The question is at what biaxial strain in the (0001) plane the mean nearest-neighbour distance of GaInSeS (R3m) equals 2.498 Å, give or take 0.002 Å. Each run is a PBE+D3(BJ) calculation in Quantum ESPRESSO. Only a fixed set of settings can be run here: -1.6, -0.8, 0, +0.8 and +1.6 %.

The first run, at 0 %, gives 2.505 Å.

We are too high at the moment. Since stretching a crystal usually moves its atoms apart, −0.8 % is the sensible next step. It comes out at 2.497 Å.

That matches 2.498 Å within the tolerance, so no more runs are needed.